### Finding the biaxial strain in the (001) plane that gives Cd4Se3S (Pm-3m) the wanted volume per atom

At which biaxial strain in the (001) plane does the volume per atom of Cd4Se3S (Pm-3m) reach 22.296 Å³, within 0.040 Å³? We answer this with PET-OMAD-S calculations in UPET. We can run calculations at -1, 0, +1 and +2 %, and at no other settings.

The search begins at 0 %, with a result of 21.708 Å³.

So far the value is too low. Since stretching a crystal usually gives it more volume, the next run moves to the side that this points to, with +2 %, and gives 22.295 Å³.

This is close enough to the target of 22.296 Å³, within the tolerance, and the search ends after two runs.